The question here is at which biaxial strain in the (0001) plane the density of TiSi7C8 (P3m1) reaches 3.46 g/cm³, within 0.01 g/cm³. Calculations with LDA in GPAW 26.7.0 are used to answer it. Only the settings -4.5, -3, -1.5 and 0 % were available for the runs.

With 0 % as the first setting, the result is 3.37 g/cm³.

It is known that stretching a crystal usually lowers its density. With the present value too low, the next run therefore uses -1.5 %, which yields 3.46 g/cm³. This is within the tolerance, so the search ends here.